The lattice parameter c of K2NaBiF6 (P4/mmm) as a function of pressure: locating a target value

We want to find the pressure at which K2NaBiF6 (P4/mmm) has a lattice parameter c of 8.8740 Å, to within 0.0300 Å. The calculations are done with PET-OMAD-S in UPET. The runs can only be carried out at the following settings: 0, 1.5, 3 and 6 GPa.

The first run, at 0 GPa, gives 9.2642 Å. Known from physics: pressure usually shortens the lattice parameters. With the current value too high, the search moves to 1.5 GPa and obtains 9.0446 Å.

From a linear estimate through the two most recent runs, the target should lie at about 2.7 GPa. The next run is at 3 GPa, the nearest available setting, and gives 8.8871 Å. The target is reached within the tolerance after three runs, and the search is complete.